**Tuning the volume per atom of MgAl2C2 (P-3m1) by strain along [11-20] under uniaxial stress**

We search for the strain along [11-20] under uniaxial stress that brings the volume per atom of MgAl2C2 (P-3m1) to 11.34 Å³. The tolerance is 0.01 Å³. All runs use PBEsol in Quantum ESPRESSO 7.5. We can run at -1, 0, +1 and +2 %. No other settings are possible.

The search begins with a run at 0 %, which gives 11.39 Å³. The current value is too high. The next setting follows from physics, because stretching a crystal usually gives it more volume. We choose −1 %. It yields 11.33 Å³. The result lies within the tolerance. No further runs are needed.